Let's find which strain along [100] under uniaxial stress brings the density of Ba2ScTaO6 (Pmm2) to 7.114 g/cm³, within 0.010 g/cm³. The calculations use r2SCAN in VASP. We can only run the calculation at a fixed set of settings, namely -3, -1.5, 0, +1.5 and +3 %.

Starting at 0 %, the result is 7.023 g/cm³.

The value so far is too low. We know that stretching a crystal usually lowers its density, so the next setting should lie on the side that corrects this. That points to -3 %, which gives 7.111 g/cm³.

That's close enough to 7.114 g/cm³: -3 % gives 7.111 g/cm³, and we needed two runs.